Among 10 crystals of three elements, one was sought whose effective electron mass came to 0.37 mₑ, to within 0.02 mₑ. The candidates were calculated one by one with PBE, using GPAW 26.7.0. The calculations started from structures that had already been relaxed with rev-vdW-DF2.

The table below lists the minimum direct gap of the candidates, taken from earlier calculations.

| candidate | structure | minimum direct gap (eV) |
|---|---|---|
| Ga2PF | R3m | 1.0 |
| Ge2IN | Pmn2_1 | 1.0 |
| LiPO2 | P4mm | 1.5 |
| CdPbO2 | P4/nmm | 1.7 |
| Ga2PCl | R3m | 1.8 |
| Sn4Se3S | Pm | 0.7 |
| CdPbBr4 | P2/m | 3.0 |
| GePSe3 | C2/m | 0.9 |
| GeSnS2 | Pmc2_1 | 1.2 |
| Ge3SnBr8 | P-6m2 | 2.2 |

Earlier results for crystals of three elements had shown that those with a larger minimum direct gap mostly had a larger effective electron mass, and this guided the choice.

A first calculation, for GePSe3, gave an effective electron mass of 0.20 mₑ. This was too low, so a crystal with a larger minimum direct gap was taken next: GeSnS2, whose minimum direct gap was 1.2 eV. It gave 0.33 mₑ. A straight line through the last two results put the target at a minimum direct gap of about 1.3 eV. Of the candidates left, LiPO2 came nearest, at 1.5 eV, and it gave 0.57 mₑ. At this stage the search was ended, having found no crystal that met the requirement. The guiding rule, applied to the results so far, called for a minimum direct gap between 1.2 eV and 1.5 eV. The untried candidates were examined and none lay within those bounds. GeSnS2 had given the nearest result, with 0.33 mₑ.